# Finding a crystal with a chosen longitudinal speed of sound among crystals that contain silicon

The question: which of 13 crystals that contain silicon has a longitudinal speed of sound of 5.093 km/s, within 0.100 km/s? The longitudinal speed of sound is calculated with PET-OMat-S in UPET 0.3.1, one candidate at a time.

The mean nearest-neighbour distance of every candidate is known from earlier calculations. Here they are.

| candidate | mean nearest-neighbour distance (Å) |
|---|---|
| TiNbSi2Ge2 (C2) | 2.60 |
| Si8Ge2SnC (Cm) | 2.25 |
| ZrTa3Si4 (Pmmm) | 2.64 |
| Ni2PtRuSi2Ge2 (P1) | 2.38 |
| Si5Ge (P3m1) | 2.37 |
| CoRu3Si8 (R-3m) | 2.40 |
| Mg4HfSi2SnN8 (P1) | 1.88 |
| Nb2V2Si4As3P (I4mm) | 2.56 |
| HfWSi2Ge2 (C2) | 2.61 |
| MgSiN2 (P3m1) | 1.80 |
| SiSn3Pb2 (Cm) | 2.75 |
| SrEuSi3Ge (Imm2) | 2.62 |
| VRuSi (P-62m) | 2.46 |

The trend holds within crystals that contain silicon. Earlier results link a larger mean nearest-neighbour distance to a lower longitudinal speed of sound in most cases. So the mean nearest-neighbour distance guides the choice.

First candidate: MgSiN2, with a longitudinal speed of sound of 9.268 km/s. Too high. The next choice is Nb2V2Si4As3P, whose mean nearest-neighbour distance is larger, at 2.56 Å. Its result is 7.034 km/s. The last result is too high. So the next candidate has a larger mean nearest-neighbour distance: SiSn3Pb2, at 2.75 Å. It gives 2.999 km/s. Drawing a straight line through the last two results gives about 2.65 Å for the mean nearest-neighbour distance. Of those left, ZrTa3Si4 (2.64 Å) is nearest: 5.093 km/s. This is the crystal we were looking for. Its result matches the target, 5.093 km/s.